Using PBEsol in SIESTA, we search for the pressure at which Cu2SeS (P3m1) has a lattice parameter a of 3.739 Å, to within 0.010 Å. Calculations are available only at 0, 5, 10, 15 and 20 GPa.

We begin at 5 GPa, which gives 3.767 Å. The value so far is too high. Since pressure usually shortens the lattice parameters, the next run used 15 GPa, which gave 3.669 Å. The linear estimate from the last two runs places the target near 7.9 GPa. We run at 10 GPa, the closest available setting, and obtain 3.714 Å. The target of 3.739 Å lies between the results for 5 GPa and 10 GPa, which are neighbouring settings, but neither is within the tolerance. The closer one is 10 GPa, with 3.714 Å. Linear interpolation between the two reaches the target at about 7.6 GPa.